This search looks for the shear strain between [100] and [010] that gives Y2Sc3Al2InN8 (Pmm2) a minimum direct gap of 0.721 eV ± 0.006 eV. The runs are made with PBE in the unnamed plane-wave code. Results can be obtained at 0, +1.8, +3.6 and +5.4 % only.

The search begins at +3.6 %, which gives 0.674 eV.

This is too low. One run does not show which way to go, so a second run follows at +5.4 %. It gives 0.618 eV.

By a straight line through the last two results, the target lies at about +2.1 %. The nearest setting available is +1.8 %. There the result is 0.718 eV.

This matches the target of 0.721 eV within the tolerance. The search stops here.